The target is a transverse strain of 0.9 % for YIr2Si2 (P4/nmm), within 0.1 %. The setting to vary is the strain along [001] under uniaxial stress. Each run uses PBEsol in VASP 6.6.1. The choice of setting is limited to -2.4, -1.2, +1.2 and +2.4 %.

The calculation at −1.2 % comes first. It gives 0.4 %.

At this point the value is too low. The next setting follows from a known fact: a crystal that is stretched in one direction usually shrinks across it. So we take −2.4 %. This gives 0.9 %.

This meets the target 0.9 %. No further runs are needed.